Finding the biaxial strain in the (0001) plane at which ZnHgSe2 (R3m) reaches the wanted strain normal to the plane

Goal: the biaxial strain in the (0001) plane at which the strain normal to the plane of ZnHgSe2 (R3m) reaches -0.9 %, within 0.2 %. Calculations with PBEsol in GPAW 26.7.0 answer this. Calculations can be run at -2, -1, +1 and +2 % and at no other settings.

We start at -2 % and obtain 1.6 %.

It is known that a crystal that is stretched in a plane usually gets thinner across it. With the value too high, the next setting is -1 %, and it gives 0.8 %.

The last two runs, joined by a straight line, point to about +1.1 %. The nearest setting available is +1 %, which gives -0.8 %.

With -0.8 % at +1 %, the target is met after three runs.